The aim is to find the strain along [010] under uniaxial stress at which the transverse strain of NiSi (Pmmn) reaches 1.370 %, within 0.100 %. Calculations with PBE in GPAW are used to answer this. Because the runs were restricted to -2.4, -1.2, +1.2 and +2.4 %, intermediate settings are not considered here.

Starting at +1.2 %, the calculation returns −0.576 %.

Given that a crystal that is stretched in one direction usually shrinks across it, and that the present value is too low, the setting −1.2 % follows. Its result is 0.644 %.

According to a linear estimate from the last two runs, the target lies at about −2.6 %. A run at the nearest available setting, −2.4 %, gives 1.356 %.

After three runs, the setting −2.4 % yields 1.356 %, which meets the target of 1.370 %.

All calculations made in the course of the search appear in the following table, in chronological order.

\begin{tabular}{lr}
\hline
strain (\%) & transverse strain (\%) \\
\hline
1.2 & -0.576 \\
-1.2 & 0.644 \\
-2.4 & 1.356 \\
\hline
\end{tabular}